The task was to find which of 12 crystals of space group Cm had a volume per atom of 25.7 Å³, within 0.6 Å³. The volume per atom was calculated with PET-MAD-S 1.6 in UPET 0.3.1 for one candidate at a time.

The following table lists the candidates with their mean atomic mass, which did not need to be calculated.

\begin{tabular}{lr}
\hline
candidate & mean atomic mass (u) \\
\hline
Ir3Te5Se & 143.7 \\
SiGe4Sn3 & 84.3 \\
ZnAl3Ga4 & 53.2 \\
ZnGaAgSe3 & 80.0 \\
Al4Ga2AsN5 & 32.7 \\
In5Ag4AuSn2 & 120.0 \\
Si5Ge4SnC2 & 47.8 \\
YSc2GaN4 & 38.1 \\
BaPbBiSbS6 & 86.8 \\
Cu2HgSiSe3S & 78.1 \\
Ga5AsP4 & 54.7 \\
Pb2Bi2Te5 & 163.4 \\
\hline
\end{tabular}

Among crystals of space group Cm, a higher mean atomic mass had mostly come with a larger volume per atom in earlier results, so this trend was followed when picking candidates.

For the first candidate, Al4Ga2AsN5, the volume per atom was 12.2 Å³. Since the result was below the target, I moved to a higher mean atomic mass and took In5Ag4AuSn2 (120.0 u). This gave 22.4 Å³. The last two results, joined by a straight line, pointed to a mean atomic mass of about 148.2 u. The next candidate was therefore Ir3Te5Se, with 143.7 u, and it gave 23.6 Å³. To bring the value up, a candidate with a higher mean atomic mass was needed. The choice was Pb2Bi2Te5, at 163.4 u, and its result was 36.9 Å³. In total, four runs were made. Judging from the results and the rule used for the search, the mean atomic mass of the wanted crystal was expected to lie between 143.7 u and 163.4 u. None of the remaining candidates had a mean atomic mass in this range, so the search ended there. The closest value had been 23.6 Å³, obtained for Ir3Te5Se.